Using GPAW with LDA, we calculate the effective electron mass of 9 crystals of three elements, one at a time, until one reaches 0.69 mₑ within 0.02 mₑ. The crystal structures were relaxed beforehand with PBEsol. Earlier calculations give the minimum direct gap of each candidate, listed below.

\begin{tabular}{lrr}
\hline
candidate & structure & minimum direct gap (eV) \\
\hline
Zn3CdS4 & P-43m & 1.585 \\
Al8As5P3 & Pm & 1.260 \\
GeSb2O6 & P-31m & 1.880 \\
MgCdTe2 & P-4m2 & 1.274 \\
Cs2TeCl6 & Fm-3m & 2.700 \\
Al8SbAs7 & Pm & 1.117 \\
Na4HgP2 & R-3m & 1.000 \\
LuGaO3 & R3c & 3.474 \\
AlBN2 & Pmc2\_1 & 4.638 \\
\hline
\end{tabular}

In earlier results for crystals of three elements, candidates with a larger minimum direct gap were mostly those with a larger effective electron mass. This informs which one we try next.

1. LuGaO3 comes first, and its effective electron mass is 0.36 mₑ.
2. The result is below the target. Next is AlBN2, with a larger minimum direct gap of 4.638 eV, giving 0.70 mₑ.

That matches the target of 0.69 mₑ, so this is the crystal sought.